Screening crystals of three elements for a target minimum direct gap

Which of 9 crystals of three elements has a minimum direct gap of 3.363 eV, within 0.200 eV? The minimum direct gap is calculated with LDA in GPAW for one candidate at a time. All crystal structures come from a prior relaxation with PBEsol.

The mean atomic mass of each candidate is already known:

| candidate | structure | mean atomic mass (u) |
|---|---|---|
| Pb5Te3Se2 | C2/m | 157.67 |
| CsAlO2 | Fd-3m | 47.97 |
| Si3SnO8 | Immm | 27.58 |
| HfSi2O6 | C222 | 36.74 |
| Al5Ga3N8 | Cm | 28.51 |
| HfSi5N8 | Pm | 30.78 |
| Pb3SeS2 | Immm | 127.45 |
| KIO3 | P2_1/m | 42.80 |
| Cs3NbO8 | I-42m | 51.64 |

Earlier results for crystals of three elements show that those with a higher mean atomic mass mostly have a smaller minimum direct gap. This guides the choice of candidates.

Cs3NbO8 is calculated first: 3.003 eV. Below target. KIO3, whose mean atomic mass is lower at 42.80 u, gives 2.950 eV. Against the rule of thumb, KIO3 lies further from the target. So mean atomic mass does not decide alone. The search goes on. With the value too low, HfSi5N8 is tried next for its lower mean atomic mass of 30.78 u. Result: 2.963 eV. The value is too low. Si3SnO8, with a lower mean atomic mass of 27.58 u, comes next and gives 3.539 eV. With a target of 3.363 eV, this crystal meets the criterion, and no further crystals are needed.